Finding the pressure that gives Te3SeO12 (P4/m) a wanted mean nearest-neighbour distance

Question: what pressure gives Te3SeO12 (P4/m) a mean nearest-neighbour distance of 1.8775 Å, within 0.0020 Å? Runs at several settings with MACE-MPA-0 in MACE 0.3.16 answer it. Possible runs are restricted to the settings 0, 2.5, 5 and 10 GPa.

Starting at 0 GPa, the value comes out as 1.8877 Å. The value so far is too high. Since pressure usually brings the atoms closer together, the next setting should lie on the side that corrects this, so the next run uses 5 GPa. It gives 1.8694 Å. A straight line through the last two runs reaches the target at about 2.8 GPa. The nearest available setting is 2.5 GPa, which gives 1.8781 Å. This is within the tolerance, so the search stops here.